I looked for the pressure at which the transverse speed of sound of PbF2 (fluorite) hits 1.588 km/s (tolerance 0.020 km/s), using PBEsol in VASP. Runs are only available at 5, 10, 15 and 20 GPa.

I started at 15 GPa and got 1.466 km/s.

That falls short, and the direction isn't clear from one run. At 10 GPa I get 1.586 km/s. That is close enough, so the search stops after two runs.